# Matching a wanted formation energy within crystals that contain magnesium

The task is to find a formation energy of -2.503 eV/atom, within 0.100 eV/atom, among 14 crystals that contain magnesium. Candidates are calculated one at a time using LDA in Quantum ESPRESSO.

Earlier calculations give the volume per atom of each candidate:

```
candidate       structure  volume per atom (Å³)
MgGeAs2             I-42d                 23.99
Mg4HgO5              Immm                 10.17
Mg6SeS5              P3m1                 22.40
MgSiO3               C2/c                 10.48
MgSiAs2             I-42d                 22.80
MgHgSb       half-Heusler                 25.42
MgCd                 R-3m                 20.36
Mg2Ti3SnO10            Cm                 11.45
MgZn2O3                Cm                 11.41
MgNi3C              Pm-3m                 10.42
MgGeN2                R3m                 11.64
BaMg2SbAs            C2/m                 28.08
Mg3P           Cu3Au type                 17.95
MgSiO3                R-3                  8.59
```

Candidates are chosen using a trend seen in earlier results for crystals that contain magnesium. Those with a larger volume per atom mostly show a higher formation energy.

First, MgZn2O3: the result is -2.108 eV/atom. Too high. The next choice is MgSiO3 (R-3), whose volume per atom of 8.59 Å³ is smaller, and its result is -3.157 eV/atom. A straight line through the last two results puts the target at a volume per atom of about 10.35 Å³. Of the remaining candidates, MgNi3C comes nearest (10.42 Å³), and it gives -0.178 eV/atom. Linear estimate from the last two results: a volume per atom of about 8.99 Å³. The nearest remaining candidate, Mg4HgO5 at 10.17 Å³, gives -2.444 eV/atom. The result is close enough to -2.503 eV/atom, and this crystal completes the search.